Which pressure gives InB5N6 (P-62m) a mean nearest-neighbour distance of 1.5043 Å? A deviation of up to 0.0004 Å is accepted. The mean nearest-neighbour distance is calculated with r2SCAN+D3(BJ) in VASP 6.6.1. The choice of setting is limited to 0, 2, 4 and 6 GPa.

At 0 GPa, the result is 1.5130 Å. Current value: too high. Because pressure usually brings the atoms closer together, we move to 4 GPa. Result: 1.5068 Å. By a linear estimate, the target lies at about 5.6 GPa. The closest available setting is 6 GPa, and it gives 1.5041 Å. This meets the target, 1.5043 Å, within the tolerance. The search took three runs.